### A crystal with a given Debye temperature among crystals of four elements

Among 12 crystals of four elements, we look for one with a Debye temperature of 172.3 K, to within 20.0 K. Candidates are calculated one after another with PET-OMat-S in UPET 0.3.1. From earlier calculations, the candidates have the following mean nearest-neighbour distances:

\begin{tabular}{lrr}
\hline
candidate & structure & mean nearest-neighbour distance (Å) \\
\hline
RuMoSiGe & Pmm2 & 2.5729 \\
CoIrRuSi6 & P3m1 & 2.3767 \\
Cs3LaLu2S6 & C2/m & 2.9284 \\
VMoSi2C4 & P3m1 & 1.9174 \\
TiPdPt2Si4 & Pm & 2.4816 \\
CoNi2Cu2Rh & P3m1 & 2.5077 \\
CrMo3CN3 & Pm & 2.1236 \\
NiPdSiGe & Pmc2\_1 & 2.3806 \\
Al6Co3Ni2Ag & P-3m1 & 2.4731 \\
CrCdTeSe & R3m & 2.6407 \\
HfCoNiSi2 & I-4m2 & 2.3797 \\
Cd4HgSe4S & R3m & 2.6554 \\
\hline
\end{tabular}

Among crystals of four elements, a larger mean nearest-neighbour distance mostly goes with a lower Debye temperature, as earlier results show. The search uses this to pick candidates. For the first candidate, CrMo3CN3, the result is 720.4 K. Above the target: the next choice is Cd4HgSe4S, with a larger mean nearest-neighbour distance of 2.6554 Å, giving 178.4 K. The match is within the tolerance, so the search over crystals is complete.